The search covers 10 crystals that contain lead, with a longitudinal speed of sound of 3.977 km/s, within 0.100 km/s, as the aim. One candidate at a time is calculated with PBEsol in VASP. The mean nearest-neighbour distance of each candidate, known from earlier calculations, is listed below.

| candidate | structure | mean nearest-neighbour distance (Å) |
|---|---|---|
| BaNb2PbO6 | Fm-3m | 2.20 |
| PbBr2 | fluorite | 3.15 |
| CdPbS2 | R-3m | 2.78 |
| Pb4SeS3 | Pm-3m | 2.98 |
| Ti2SnPbO6 | P4mm | 1.97 |
| MgPb3S4 | R-3m | 2.84 |
| Sc3PbB | Pm-3m | 2.51 |
| ZnPbTe2 | R-3m | 2.95 |
| Cs2CdPbH6 | Fm-3m | 2.29 |
| BaZr2PbO6 | Pmm2 | 2.18 |

Since earlier results for crystals that contain lead mostly pair a larger mean nearest-neighbour distance with a lower longitudinal speed of sound, the search is steered accordingly.

1. First, BaZr2PbO6 is calculated, giving 5.830 km/s.
2. Too high. Moving to a larger mean nearest-neighbour distance, the next candidate is MgPb3S4 (2.84 Å), which gives 3.956 km/s.

This is the crystal in question, and no further candidates need be examined.